Sb4Te3Se3 (Pmn2_1): reaching a set density by adjusting biaxial strain in the (010) plane

The question for Sb4Te3Se3 (Pmn2_1) is at which biaxial strain in the (010) plane its density reaches 5.985 g/cm³, within 0.005 g/cm³. I am answering it with PET-MAD-S 1.6+D3(BJ) calculations in UPET. My runs are restricted to -1, -0.5, 0, +0.5 and +1 %.

I started at +1 %, which gives 5.959 g/cm³. The value so far was too low. Since stretching a crystal usually lowers its density, I moved to 0 %, on the side this points to, and obtained 6.012 g/cm³. The linear estimate from the last two runs is about +0.51 %. At +0.5 %, the nearest setting I can use, the result is 5.988 g/cm³. With that, the target of 5.985 g/cm³ is met within the tolerance, after three runs in total.